**Searching over the biaxial strain in the (10-10) plane for a wanted minimum direct gap of Y2ScInN4 (R-3m)**

Our goal is a minimum direct gap of 1.512 eV for Y2ScInN4 (R-3m), within 0.005 eV, and the setting we can change is the biaxial strain in the (10-10) plane. We find it by running PBE calculations in VASP. Before we look for an answer, keep in mind that calculations can only be run at a fixed set of settings, namely 0, +1, +2 and +3 %.

The first run, at +2 %, gives 1.435 eV.

So far the value is too low. To learn which way to move, we need a second point, and we take it at 0 %. The result is 1.512 eV. This is within the tolerance, so we stop. In total the search needed two runs.